## The biaxial strain in the (010) plane required for a prescribed mean nearest-neighbour distance in TaNbIn2O8 (P2)

For TaNbIn2O8 (P2), I determine with r2SCAN calculations in the unnamed code the biaxial strain in the (010) plane at which the mean nearest-neighbour distance comes to 1.9518 Å within 0.0008 Å. Calculations were feasible at -1.5, -0.75, 0, +0.75 and +1.5 % and at no other setting.

A first calculation at 0 % results in 1.9588 Å. At this point my result was too high. It is known that stretching a crystal usually moves its atoms apart, so the next setting I chose was -0.75 %, and it yielded 1.9549 Å.

Following a straight line through the last two runs, the target should lie near -1.35 %. The nearest available setting, -1.5 %, gives 1.9513 Å. This matches the target of 1.9518 Å within the tolerance, so I stopped the search after three runs.